**A target Fermi velocity among crystals that contain sodium**

This part of the data set looks for a crystal among 10 crystals that contain sodium whose Fermi velocity is 7.440 ×10⁵ m/s, to within 0.200 ×10⁵ m/s. Candidates are calculated one after the other with PBE in the unnamed code. The table below gives the mean atomic mass of each candidate, which was already known before the search began.

```
candidate          mean atomic mass (u)
NaGaTeSe (P4/mmm)                  74.8
NaZrS2 (R3m)                       44.6
Na2CdPb (F-43m)                    91.4
NaIn (Fd-3m)                       68.9
NaTl (Fd-3m)                      113.7
NaSb (Fd-3m)                       72.4
NaFeO2 (R-3m)                      27.7
NaBi (P4/mmm)                     116.0
NaSrIn2 (Heusler)                  85.1
NaAu (Fd-3m)                      110.0
```

In earlier results for crystals that contain sodium, a higher Fermi velocity mostly appears together with a higher mean atomic mass, and the search used this relation to decide which candidates to calculate. The search begins with NaFeO2, and the calculation gives 1.130 ×10⁵ m/s. The result is too low. A crystal with a higher mean atomic mass is chosen next, namely Na2CdPb, with 91.4 u, and the calculation gives 6.876 ×10⁵ m/s. Since the value lies below the target, the search moves to a higher mean atomic mass and takes NaAu (110.0 u), which yields 7.257 ×10⁵ m/s. That result matches the target of 7.440 ×10⁵ m/s, so this crystal is the one that was sought.